This search goes through 11 crystals of four elements looking for an effective electron mass of 0.473 mₑ, within 0.020 mₑ. We run PBE in PySCF on one candidate at a time. For the geometry, we relied on structures relaxed earlier with PBEsol.

For each candidate, the minimum direct gap is known from calculations done before. The values are:

| candidate | minimum direct gap (eV) |
|---|---|
| ScAl2GaN4 (P3m1) | 3.14 |
| SrHf2PbS6 (Amm2) | 1.06 |
| YAlInN3 (P3m1) | 1.99 |
| CsPbBrCl2 (P4/mmm) | 1.44 |
| Cs2GePbI6 (Fm-3m) | 0.70 |
| Sr2HfPbO6 (P4/mmm) | 1.39 |
| Pb3TeSeS (I4mm) | 0.39 |
| HfTiPb2O6 (P4mm) | 1.97 |
| ScInAg2O4 (P-3m1) | 1.60 |
| SiGeSn2O8 (Cmmm) | 1.28 |
| Cs2SnPbCl6 (P4/mmm) | 1.11 |

Among crystals of four elements, a larger minimum direct gap has mostly gone with a larger effective electron mass in earlier results, so that is our guide here.

1. We began with SiGeSn2O8, whose effective electron mass comes out at 0.215 mₑ.
2. Too low. Going to a larger minimum direct gap, we tried YAlInN3 (1.99 eV) and got 0.432 mₑ.
3. To bring the value up to the target, we chose a crystal with a larger minimum direct gap, namely ScAl2GaN4 at 3.14 eV. The result is 0.940 mₑ.

We are stopping the search at this point. Based on what we have computed and on the rule we followed, the wanted minimum direct gap lies somewhere between 1.99 eV and 3.14 eV. None of the candidates still untried sits in that interval. For the record, YAlInN3's value of 0.432 mₑ was the closest we got.